The aim was to find the pressure at which the change in volume per atom of SiGe (P3m1) reached -5.85 %, within 0.20 %. This was determined by calculations with HSE06 in the unnamed code. At no setting other than 1.5, 3, 4.5 and 6 GPa was a run possible.

The search began at 4.5 GPa, where the calculation gave -4.64 %. Because the value was too high and the direction of change was not yet known, 3 GPa was tried next, with a result of -3.22 %. A linear estimate from the last two runs gave about 5.8 GPa, and the calculation was therefore made at 6 GPa, the nearest setting, yielding -5.96 %. This was within the tolerance, and the search ended.